# Which of the crystals that contain boron has the wanted formation energy?

The task is to find, among 15 crystals that contain boron, a crystal whose formation energy is 0.2443 eV/atom to within 0.0500 eV/atom. I run PBEsol calculations in Quantum ESPRESSO for one candidate after another. I do not need to calculate the mean atomic mass. It is known for all candidates and listed here.

| candidate | structure | mean atomic mass (u) |
|---|---|---|
| ScAl2B3N6 | P31m | 18 |
| CaGeBP | P4/nmm | 39 |
| Ga3InB2Sb6 | P3m1 | 90 |
| Pt5B4 | P6_3/mmc | 113 |
| Al2B3N5 | R3m | 16 |
| GaInBP3 | Imm2 | 48 |
| B5Sb2AsP2 | R3m | 43 |
| FeNiB | Ima2 | 42 |
| Ru8Ge2BP | I4mm | 83 |
| InBSbP | R3m | 70 |
| ScBSe3 | R-3c | 59 |
| AlGa2BN4 | P3m1 | 29 |
| B4Sb3P | P-43m | 55 |
| TaB2 | P6/mmm | 68 |
| GaCu2BSe4 | I-4 | 65 |

Within crystals that contain boron, the earlier data show that a higher mean atomic mass usually means a higher formation energy. This guides which crystal I look at next.

The first candidate is AlGa2BN4. Its formation energy comes out as −0.7693 eV/atom. To bring the value up, I go to a crystal with a higher mean atomic mass: Ga3InB2Sb6 (90 u). It gives 0.2403 eV/atom. Ga3InB2Sb6 meets the target with 0.2403 eV/atom, after two runs.